Here I try to find, out of 12 crystals of space group I-4m2, one whose lattice parameter a is 3.7195 Å within 0.0300 Å. Each candidate is calculated separately with PBEsol+D3(BJ) in GPAW. The table gives the known mean atomic mass of each candidate.

| candidate | mean atomic mass (u) |
|---|---|
| Al2InAs2P | 58.3 |
| Al2InAsP2 | 50.9 |
| Al2GaAs3 | 58.1 |
| Zn2HgTe2Se | 110.9 |
| Al2GaP3 | 36.1 |
| Al2BAsP2 | 33.6 |
| Cd2HgTe2Se | 126.6 |
| Al3AsP2 | 36.3 |
| Al3Sb2As | 66.6 |
| Mg2HgTe2Se | 97.2 |
| Al2GaAsP2 | 43.4 |
| AlGa2As2P | 57.9 |

For crystals of space group I-4m2, a higher mean atomic mass has mostly gone with a larger lattice parameter a in earlier results, and this guided my choice. For Al2GaAsP2, the first candidate, I get 3.8927 Å. That is too high, so I take a crystal with a lower mean atomic mass next: Al2BAsP2, with 33.6 u. It gives 3.6123 Å. A linear estimate gives a mean atomic mass of about 37.3 u. The nearest remaining candidate is Al3AsP2 with 36.3 u, and its result is 3.8919 Å. Too high, so next comes Al2GaP3 with a lower mean atomic mass of 36.1 u, giving 3.8466 Å. I am ending the search without a match. From the results so far and the rule that guided the search, the crystal I want should have a mean atomic mass between 33.6 u and 36.1 u, but none of the untried candidates falls in that range. The closest result was that of Al2BAsP2, at 3.6123 Å.